# How I picked one of the crystals that contain oxygen for its density

I wanted to find, among 12 crystals that contain oxygen, one with a density of 6.3 g/cm³ give or take 0.1 g/cm³. Each candidate was calculated in turn with MACE-MPA-0+D3(BJ) in MACE.

The mean atomic mass is already known for every candidate, as listed below.

```
candidate,mean atomic mass (u)
ZnO (Pm-3n),41
CdAl2O4 (spinel),33
HfGe5N4O6 (Cm),43
Ce2AlGaO6 (R-3),47
Sc2CdSnO6 (P-6m2),42
VGaO4 (Cmmm),31
NaNbO3 (R-3),33
TaNbIn2O8 (P2),53
YAlO3 (P6_3/mmc),33
Mg2ZnCdO4 (Pm),36
SrSnO3 (R-3c),51
K3Na3Sb2O8 (P2),35
```

I chose the next candidate using a trend from earlier results: for crystals that contain oxygen, a higher mean atomic mass mostly means a higher density.

I started with K3Na3Sb2O8, which gives 3.9 g/cm³. The value is too low, so SrSnO3 is tried next for its higher mean atomic mass of 51 u. It gives 6.3 g/cm³. This crystal is the one I was searching for.